Search over biaxial strain in its plane for a target ionisation energy in InSe (single layer)

At which biaxial strain in its plane does the ionisation energy of InSe (single layer) come to 6.134 eV, within 0.009 eV? Calculations with MS2 in VASP give the answer. The atomic positions and cell shapes were taken from a prior relaxation with PBEsol. Calculations are available only at the following settings: -1.5, -0.75, 0, +0.75 and +1.5 %.

The search begins with a run at +1.5 %. The result is 6.093 eV.

The first run was made at an extreme setting, and the result was below the target. Only one side of the range is left to try. With 0 % the value is 6.177 eV.

A straight line through the two latest points meets the target at roughly +0.77 %, so the next run is at the nearest available setting, +0.75 %. It yields 6.134 eV.

That is close enough to the target of 6.134 eV, and the search ends after three runs.

The table below lists every run described above, in the order in which it was made.

```
strain (%)  ionisation energy (eV)
1.5                          6.093
0                            6.177
0.75                         6.134
```